For Si2Ge3Sn (P3m1), the strain along [0001] under uniaxial stress is sought that brings the volume per atom to 23.78 Å³, within 0.02 Å³, using r2SCAN calculations in the unnamed plane-wave code. No setting other than -1, -0.5, 0, +0.5 and +1 % can be run.

Starting at 0 %, the value is 23.65 Å³. So far the result is too low. Because stretching a crystal usually gives it more volume, the search moves to +0.5 %. The result there is 23.73 Å³.

By a linear estimate the target lies at about +0.81 %. The run at +1 %, the nearest setting, gives 23.81 Å³. No available setting reaches 23.78 Å³ within tolerance. The target lies between the results for +0.5 % and +1 %, and +1 % is the closer, at 23.81 Å³. A linear estimate places the target at about +0.81 %.

For reference, the full set of runs follows in chronological order.

```
strain (%)	volume per atom (Å³)
0	23.65
0.5	23.73
1	23.81
```